At which pressure does the volume per atom of Ti2PdPtSi4 (Pm) reach 14.82 Å³, within 0.05 Å³? We answer this with PBE calculations in VASP. Our choice is restricted to 0, 2.5, 5, 7.5 and 10 GPa, because these are the only settings at which a run can be done.

The first run, at 5 GPa, gives 14.46 Å³. The value so far is too low. Since pressure lowers the volume per atom, the next run uses 2.5 GPa, which gives 14.70 Å³. The last step went the right way but not far enough, so we go further, to 0 GPa. This gives 14.96 Å³. The target of 14.82 Å³ falls between the results for 0 GPa and 2.5 GPa, but both miss it by more than the tolerance. Of the two, 2.5 GPa is closer, giving 14.70 Å³. Interpolating linearly between them, we would reach 14.82 Å³ at about 1.3 GPa.